Searching crystals of space group P3m1 that contain sulfur for a chosen elastic constant C44

We searched 10 crystals of space group P3m1 that contain sulfur for one with an elastic constant C44 of 19.21 GPa, within 0.30 GPa, computing the elastic constant C44 of each candidate in turn with PET-MAD-S 1.6 in UPET.

The table below lists the mean nearest-neighbour distance of each candidate, as known from earlier calculations.

```json
[
  {"candidate": "Zn3CdS4", "mean nearest-neighbour distance (Å)": 2.3547},
  {"candidate": "LiAlS2", "mean nearest-neighbour distance (Å)": 2.2308},
  {"candidate": "Zn2HgS3", "mean nearest-neighbour distance (Å)": 2.3777},
  {"candidate": "MgZn2Cd3S6", "mean nearest-neighbour distance (Å)": 2.4217},
  {"candidate": "Mg4TeSeS2", "mean nearest-neighbour distance (Å)": 2.5124},
  {"candidate": "Hg4Se3S", "mean nearest-neighbour distance (Å)": 2.6414},
  {"candidate": "MgZn2CdS4", "mean nearest-neighbour distance (Å)": 2.3761},
  {"candidate": "Zn2BeSeS2", "mean nearest-neighbour distance (Å)": 2.2403},
  {"candidate": "Mg2Cd4Se3S3", "mean nearest-neighbour distance (Å)": 2.5444},
  {"candidate": "MgCd5Se3S3", "mean nearest-neighbour distance (Å)": 2.5600}
]
```

Among crystals of space group P3m1 that contain sulfur, a larger mean nearest-neighbour distance has mostly gone with a lower elastic constant C44 in earlier results, and this guides which candidate to try.

A first calculation for Zn2BeSeS2 yields an elastic constant C44 of 35.00 GPa. Since the result is too high, we chose MgCd5Se3S3, whose mean nearest-neighbour distance is larger at 2.5600 Å, and obtained 13.58 GPa. A straight line through the last two results puts the target at a mean nearest-neighbour distance of about 2.4760 Å. Of the remaining candidates, Mg4TeSeS2 (2.5124 Å) comes nearest, and it gives 16.48 GPa. A linear estimate from the last two results points to a mean nearest-neighbour distance of about 2.4676 Å. Among those left, MgZn2Cd3S6 (2.4217 Å) is closest, with a result of 16.84 GPa. Too low, so a smaller mean nearest-neighbour distance was needed next. MgZn2CdS4, with a mean nearest-neighbour distance of 2.3761 Å, yields 19.11 GPa. That is close enough to the target, 19.21 GPa, and the search ends with this crystal after five runs.